## Search among sodium-doped crystals for a wanted gap between filled and empty levels

The aim is to identify, among 12 sodium-doped crystals, one with a gap between filled and empty levels of 2.64 eV (within 0.10 eV), calculating candidates one after another with HSE06 in the unnamed code. For reference, the table below lists the distance to the site's neighbours of all candidates, taken from earlier calculations.

\begin{tabular}{lrrr}
\hline
candidate & crystal structure & defect & mean distance to neighbours (Å) \\
\hline
LiO & P6\_3/mmc & Na-doped, cell of 72 atoms & 2.25 \\
SiO2 & P3\_221 & Na-doped, cell of 27 atoms & 2.24 \\
SrO2 & Cmcm & Na-doped, cell of 48 atoms & 2.60 \\
LiZrAlPd & F-43m & Na-doped, cell of 32 atoms & 2.80 \\
TaNO & C2/m & Na-doped, cell of 48 atoms & 2.53 \\
ZrO2 & P2\_1/c & Na-doped, cell of 24 atoms & 2.31 \\
MgSe & wurtzite & Na-doped, cell of 36 atoms & 2.82 \\
Ta2O5 & C2/c & Na-doped, cell of 28 atoms & 2.25 \\
InCdAgSe3 & Cm & Na-doped, cell of 36 atoms & 2.78 \\
BaSi2 & Pnma & Na-doped, cell of 24 atoms & 2.98 \\
TiO2 & I4\_1/amd & Na-doped, cell of 54 atoms & 2.29 \\
Mg2AlAgS4 & I-42m & Na-doped, cell of 40 atoms & 2.66 \\
\hline
\end{tabular}

The choice of candidates was guided by earlier results for sodium-doped crystals, in which those with a larger distance to the site's neighbours mostly show a smaller gap between filled and empty levels. The first candidate is Na-doped ZrO2, with a calculated gap between filled and empty levels of 2.10 eV. Since the value falls short, a candidate with a smaller distance to the site's neighbours comes next. That is Na-doped SiO2 (2.24 Å), which gives 2.64 eV. Hence this crystal is the one being looked for, and no further candidates need to be examined.